We seek, among 13 crystals that contain lithium, a crystal whose density is 3.660 g/cm³, to within 0.300 g/cm³. Candidates are calculated one after another with PBE in VASP 6.6.1.

For each candidate, the mean atomic mass is known in advance, as listed below.

| candidate | structure | mean atomic mass (u) |
|---|---|---|
| LiMg2Ag | Heusler | 40.86 |
| Li4Zn3CdP4 | P-43m | 38.35 |
| LiMg2Pt | Heusler | 62.66 |
| LiPd2Sb | Heusler | 85.39 |
| Li4SiGeS6 | Cm | 26.74 |
| K3Li3AsP | R3m | 30.50 |
| BaLiBi | P-62m | 117.75 |
| LiZrNbAu | Pmm2 | 97.01 |
| Li6HgO4 | P4_2/nmc | 27.84 |
| CaLiZr2Pt12 | I4/mmm | 160.65 |
| NaLi3C4 | Pmm2 | 11.48 |
| LiFeF4 | I4_1/amd | 23.13 |
| LiGaIr4O8 | F-43m | 69.54 |

Among crystals that contain lithium, a higher mean atomic mass has mostly gone with a higher density in earlier results. The search uses this to choose among the candidates.

1. A first calculation for Li4SiGeS6 gives a density of 2.181 g/cm³.
2. Since the value is too low, the next candidate should have a higher mean atomic mass. For LiMg2Ag (40.86 u), the result is 3.643 g/cm³.

The tolerance is satisfied. The search ends with this crystal.